Calculations with PBEsol in the unnamed plane-wave code are used to find at which share of Y replaced by In the lattice parameter a of YCuO2 (R-3m) comes to 3.45 Å, within 0.01 Å. Runs could be performed at 0, 33.3, 66.7 and 100 % and at no other settings.

At 0 %, the first run yields 3.51 Å. With the first run placed at the extreme end of the range and its result too high, the search could only move in one direction. 33.3 % was therefore tried next, giving 3.45 Å. The result falls within the tolerance, which concluded the search.